Search for the biaxial strain in the (001) plane at which ZnTe (zinc blende) reaches a given volume per atom

At which biaxial strain in the (001) plane does the volume per atom of ZnTe (zinc blende) reach 28.446 Å³, within 0.030 Å³? Calculations with PBEsol in the unnamed plane-wave code answer this. Calculations can be run at 0, +0.8, +1.6 and +2.4 % and at no other settings.

A first run at 0 % yields 27.901 Å³.

It is known that stretching a crystal usually gives it more volume. As the value so far is too low, +1.6 % is chosen next and yields 28.278 Å³.

Drawing a straight line through the last two runs puts the target at about +2.31 %. The run at +2.4 %, nearest to it, gives 28.454 Å³.

This is within the tolerance, so the search ends.

The table below lists all runs described above, in the order in which they were made.

```
strain (%)  volume per atom (Å³)
0                         27.901
1.6                       28.278
2.4                       28.454
```